The question is at what biaxial strain in the (0001) plane the maximum zone-centre phonon frequency without LO shift of GaAs (wurtzite) reaches 275.42 cm⁻¹, to within 2.00 cm⁻¹. It is answered by calculations with PBE in GPAW 26.7.0. The set-up allows -3, -1.5, 0, +1.5 and +3 % only, so any answer has to come from one of these.

At +1.5 % the calculation returns 246.97 cm⁻¹. The result falls short of the target, but one run alone says nothing about the direction, so -1.5 % is tried next and gives 267.48 cm⁻¹.

A straight line through the last two runs reaches the target at about -2.7 %. The nearest setting available is -3 %, which gives 276.09 cm⁻¹. That is within the tolerance of the target, so the search stops here after three runs.

The runs above are tabulated here in the sequence they were done.

| strain (%) | max. phonon at Γ, no LO shift (cm⁻¹) |
|---|---|
| 1.5 | 246.97 |
| -1.5 | 267.48 |
| -3 | 276.09 |